# Searching crystals of space group Cm that contain oxygen for a wanted effective electron mass

Here is how I searched 11 crystals of space group Cm that contain oxygen for an effective electron mass of 2.081 mₑ, within 0.080 mₑ. The runs used PBE in GPAW 26.7.0, one candidate at a time.

Earlier calculations give the band gap for each candidate:

| candidate | band gap (eV) |
|---|---|
| TaNb3N4O4 | 1.730 |
| Sc2TiSiO7 | 4.005 |
| SrZrO3 | 3.627 |
| MgZn6CdO8 | 0.785 |
| BaSrTi2O6 | 2.366 |
| In2Cd3GeO8 | 0.343 |
| MgZn4SnO6 | 0.596 |
| Zr2Si2SO7 | 2.838 |
| HfSiGeSnO8 | 2.287 |
| AlGaIn2O6 | 1.347 |
| Zn5CdO6 | 0.449 |

For crystals of space group Cm that contain oxygen, earlier results show a clear trend. A larger band gap usually means a larger effective electron mass. So I picked candidates with that in mind.

First up was TaNb3N4O4. The result was 1.329 mₑ. Too low. Next was Zr2Si2SO7, with a larger band gap of 2.838 eV. The result was 2.067 mₑ. This one fits, so I stopped here.